Among 11 crystals of space group Cm, which one reaches a band gap of 1.64 eV, within 0.08 eV? Candidates are calculated one by one with PBE0 in VASP. Structures came from an earlier relaxation with PBEsol.

For all candidates, the mean atomic mass is known beforehand:

| candidate | mean atomic mass (u) |
|---|---|
| ScAl4GaN6 | 26 |
| Ga5Sb2As3 | 82 |
| In7SbAs2P4 | 86 |
| Al2Ga2Se3S3 | 53 |
| In6SbAsP4 | 84 |
| AlGa4InAs6 | 73 |
| YScGaN3 | 41 |
| GaInAsP | 73 |
| Al6SbAsP4 | 40 |
| Ga6SbAsP4 | 62 |
| MgZn3Cd2O6 | 45 |

Going by earlier results for crystals of space group Cm, those with a higher mean atomic mass mostly have a smaller band gap. This guides which one to try.

The first candidate is Al2Ga2Se3S3, and its band gap comes out as 2.35 eV. To bring the value down, Ga6SbAsP4 is next, as its mean atomic mass is higher (62 u). The result is 2.40 eV. That moved away from the target for Ga6SbAsP4, so the rule based on mean atomic mass clearly has limits. Since the result is above the target, I picked AlGa4InAs6, with a higher mean atomic mass of 73 u, and got 2.04 eV. With the last result too high, In6SbAsP4 follows (mean atomic mass 84 u, which is higher), and it gives 1.57 eV. This crystal matches 1.64 eV within tolerance, which ends the search.